To identify which of 11 crystals of space group Pmm2 that contain phosphorus reaches an estimated Vickers hardness of 5.92 GPa, within 0.10 GPa, the candidates are calculated in turn with r2SCAN in VASP. Earlier calculations give the following values of the formation energy for the candidates.

\begin{tabular}{lr}
\hline
candidate & formation energy (eV/atom) \\
\hline
In4SbAsP2 & -0.310 \\
In4As3P & -0.385 \\
GaInAsP & -0.402 \\
Al4As3P & -0.657 \\
AlGaPN & -0.628 \\
In4SbP2N & -0.148 \\
Al4SbAs2P & -0.535 \\
Ga4Sb3P & -0.259 \\
Al4Sb3P & -0.334 \\
Ga4As3P & -0.470 \\
In4Sb3P & -0.246 \\
\hline
\end{tabular}

Among crystals of space group Pmm2 that contain phosphorus, a lower estimated Vickers hardness is mostly seen where the formation energy is higher, according to earlier results. This guides the selection.

For In4SbP2N, taken first, the estimated Vickers hardness is found to be 4.84 GPa. As the value is too low, In4Sb3P is calculated next, its formation energy being lower at -0.246 eV/atom. The result is 3.73 GPa. The value obtained for In4Sb3P does not follow the expected tendency and moves away from the target. The formation energy alone is thus not decisive, and the search proceeds. As the value is too low, GaInAsP is calculated next, its formation energy being lower at -0.402 eV/atom. The result is 5.99 GPa. The target is met by this crystal, so no further candidates are examined.